Pressure needed for a chosen volume per atom in AlBN2 (P-6m2)

Target: a volume per atom of 11.78 Å³ for AlBN2 (P-6m2), within 0.06 Å³. I vary the pressure and calculate with PBE+D3(BJ), using Quantum ESPRESSO. The available settings are 0, 1, 2 and 4 GPa, and nothing in between.

I start at 0 GPa. It gives 12.21 Å³.

Current result: too high. Because pressure lowers the volume per atom, the next setting is 2 GPa. It gives 11.43 Å³.

A straight line through the last two runs reaches the target at about 1.1 GPa. The nearest setting available is 1 GPa, which gives 11.76 Å³.

This is close enough to 11.78 Å³. The search ends after three runs.

All runs described above are listed below in the order I made them.

<table>
<tr><th>pressure (GPa)</th><th>volume per atom (Å³)</th></tr>
<tr><td>0</td><td>12.21</td></tr>
<tr><td>2</td><td>11.43</td></tr>
<tr><td>1</td><td>11.76</td></tr>
</table>